The task is to find the share of In replaced by Ti that brings the volume per atom of In2O3 (R-3c) to 11.93 Å³, within 0.10 Å³. Each run is a SevenNet-0 calculation in SevenNet 0.13.0. Only the settings 0, 25, 50, 75 and 100 % are open to us.

The search starts at 100 %, which gives 10.56 Å³. The first run used an extreme setting. Its value is too low. Only settings on one side remain. The next run uses 75 %. It gives 11.50 Å³.

The direction was correct. The step was too short. At 50 %, further along, the value is 11.94 Å³. This falls within the tolerance. No further runs are needed. Interpolation gives about 50.6 % as the setting for exactly 11.93 Å³.